**Setting the volume per atom of CoNiIrSi6 (I4mm) by biaxial strain in the (001) plane**

Sought here is the biaxial strain in the (001) plane at which CoNiIrSi6 (I4mm) attains a volume per atom of 14.39 Å³, within 0.03 Å³, as calculated with PBE in SIESTA 5.4.2. Runs are restricted to -3, -1.5, 0, +1.5 and +3 %, and no intermediate settings can be computed.

Starting at 0 %, the calculation yields 14.07 Å³. It is known that stretching a crystal usually gives it more volume. As the current value is too low, the next setting is +3 %, and it gives 14.38 Å³. With this, the search is complete after two runs.